The strain along a shortest lattice vector under uniaxial stress is sought at which GaSe (single layer) has a band gap of 1.969 eV within 0.007 eV. Each run is an LDA calculation in CP2K 2026.2. Calculations are available only at 0, +0.5, +1 and +1.5 %.

The search begins at 0 %, giving 2.114 eV. With the first run at an extreme setting giving too high a value, the search can continue on one side only. It continues with +0.5 %, which gives 2.064 eV. A linear estimate from the last two runs puts the target near +1.45 %. The closest setting available is +1.5 %, which gives 1.965 eV. This meets the target within the tolerance, and no further runs are needed.